**Which of the crystals that contain manganese has the wanted density?**

In this exercise, the density of 11 crystals that contain manganese is calculated one at a time with SevenNet-0 in SevenNet until one comes within 0.20 g/cm³ of 4.44 g/cm³.

The mean atomic mass of each candidate is already known and is listed below:

```
candidate  structure  mean atomic mass (u)
CaMnSe2     I4_1/amd                    63
MnFe2Ni         Pmmm                    56
MnCo2Sn3        Imma                    88
MnFe2Ni9       P-3m1                    58
MnNiSb         I-4m2                    78
Mn3Fe2Co3       R-3m                    57
MnS         wurtzite                    43
TaMnAlPt       F-43m                   114
MnSiO3           R-3                    26
VMnFe4        P6_3mc                    55
Mn6GaSnC2     P4/mmm                    54
```

To pick the next candidate, we use a trend seen in earlier results for crystals that contain manganese: a higher mean atomic mass mostly comes with a higher density.

The first candidate is Mn3Fe2Co3, with a density of 8.50 g/cm³. That is too high, so the next candidate should have a lower mean atomic mass: MnSiO3, with 26 u. It gives 4.40 g/cm³. This crystal matches the target of 4.44 g/cm³ within the tolerance, so it is the one we were looking for.